## Biaxial strain in the (0001) plane required for a given basal-plane Drude plasma energy of IrSn (NiAs type)

The aim is to find the biaxial strain in the (0001) plane at which the basal-plane Drude plasma energy of IrSn (NiAs type) reaches 7.021 eV, within 0.020 eV. This is determined with PBEsol calculations in the unnamed plane-wave code. Runs are available at -1.6, -0.8, 0, +0.8 and +1.6 % and at no intermediate or further settings.

Starting at 0 %, the calculated value is 6.836 eV. Because the value is too low and one point does not give the direction, the next run is at +1.6 %. The result is 6.655 eV. The straight line through the two most recent results crosses the target at about -1.64 %. At -1.6 %, the nearest setting available, the result is 7.015 eV. This is sufficiently close to the target of 7.021 eV, so the search ends after three runs.

The runs described above are listed in the following table in order of execution.

| strain (%) | basal-plane Drude plasma energy (eV) |
|---|---|
| 0 | 6.836 |
| 1.6 | 6.655 |
| -1.6 | 7.015 |